### Finding the strain along [001] under uniaxial stress that gives MoO3 (P2_1/m) a target band gap

This page tracks a search for the strain along [001] under uniaxial stress that brings the band gap of MoO3 (P2_1/m) to 2.236 eV within 0.005 eV, with each run done in VASP at the MS-B86bl level. These calculations start from structures that had already been relaxed with r2SCAN+rVV10. The calculations can only be carried out at -1.5, -0.75, 0, +0.75 and +1.5 %, so the answer has to come from among these settings.

The search begins at 0 %, where the value is 2.209 eV. The value is too low, and one run cannot show which direction helps, so we add a run at -1.5 %, giving 2.260 eV.

A linear estimate based on the last two runs suggests about -0.79 %, so the next run is at -0.75 %, which comes out at 2.233 eV. That is close enough to the target of 2.236 eV, and no further runs are needed.